### Solution sheet: formation energy of crystals of space group Imm2

Which of 11 crystals of space group Imm2 has a formation energy of -1.319 eV/atom, within 0.020 eV/atom? The formation energy is calculated for one candidate at a time, with PET-OMAD-S+D3(BJ) in UPET 0.3.1.

Earlier calculations provide the volume per atom. The table shows it for each candidate.

```
candidate   volume per atom (Å³)
Zn3Se2S                    20.61
GaIn2Sb3                   31.29
Hf3Si3N8                   10.84
Zn5Te2Se2S                 23.06
GaIn2As3                   25.48
Al3In2P5                   21.69
GaIn2N3                    13.77
Al2In3As5                  25.14
Al2GaSb2As                 25.95
GaIn2P3                    22.87
Al2In5As6P                 25.42
```

Among crystals of space group Imm2, earlier results link volume per atom and formation energy. A larger volume per atom mostly means a higher formation energy. We pick candidates on that basis. We begin with Al2GaSb2As and get -0.114 eV/atom. The value is too high. A smaller volume per atom should help, so we try Hf3Si3N8 (10.84 Å³). It gives -1.313 eV/atom. This crystal fits. The search stops here.